The question considered here is which of 9 crystals of three elements has a transverse speed of sound of 2.54 km/s, within 0.05 km/s. The transverse speed of sound is calculated for one candidate at a time with MACE-MPA-0+D3(BJ) in MACE. The mean nearest-neighbour distance of each candidate, known from earlier calculations, is listed in the table below.

```
candidate	mean nearest-neighbour distance (Å)
Ca3SiS (Imma)	2.729
Y3NbO7 (Cmcm)	2.103
ScAlO3 (R-3)	1.921
Ce3ZrO8 (P4/mmm)	2.306
HfGeO4 (Pmn2_1)	1.950
NaLi2Sb (P6_3mc)	2.806
TaNbP2 (Imm2)	2.488
SiSn3O8 (Immm)	1.908
CoIrSi2 (P2_1)	2.339
```

Within crystals of three elements, earlier calculations show that a lower transverse speed of sound mostly accompanies a larger mean nearest-neighbour distance. Candidates are chosen with this in mind.

For CoIrSi2, the first candidate, the calculation yields 3.39 km/s. Being too high, this result points to a crystal with a larger mean nearest-neighbour distance. The choice falls on Ca3SiS (2.729 Å), which yields 2.82 km/s. This is too high, so a crystal with a larger mean nearest-neighbour distance is taken next: NaLi2Sb, whose mean nearest-neighbour distance is 2.806 Å. It gives 2.57 km/s. This crystal is the one sought, and the search concludes after three runs.